**Tuning the lattice parameter a of Al7NiPt2Ru4 (P4mm) through the pressure**

For Al7NiPt2Ru4 (P4mm), I determine with PBEsol calculations in VASP 6.6.1 the pressure at which the lattice parameter a comes to 3.00 Å within 0.01 Å. For this question I was limited to 0, 4, 8 and 12 GPa.

The initial run at 0 GPa gives a value of 3.02 Å.

At this point my result was too high. It is known that pressure usually shortens the lattice parameters, so the next setting I chose was 8 GPa, and it yielded 2.98 Å.

From a linear estimate based on the last two runs, I expect the target near 4.0 GPa. I run the closest available setting, 4 GPa, and obtain 3.00 Å.

The result agrees with 3.00 Å within the tolerance, which concluded the search. In total I made three runs.